Problem: find the biaxial strain in the (110) plane for which the calculated density of BaTe (rock salt) lies within 0.01 g/cm³ of 5.24 g/cm³. Method: PBE+D3(BJ), in CP2K. Only the following settings are available for runs: -2, -1, 0, +1 and +2 %.

At +1 %, the starting point, the result is 5.11 g/cm³. At this stage the value is too low. Physics helps with the next step: stretching a crystal usually lowers its density. We therefore choose 0 %, which gives 5.18 g/cm³. If the value changes linearly, the target lies at about -0.9 %. So we take -1 %, the nearest setting, and find 5.24 g/cm³. The value falls within the tolerance, so no further runs are needed. In all, the search took three runs.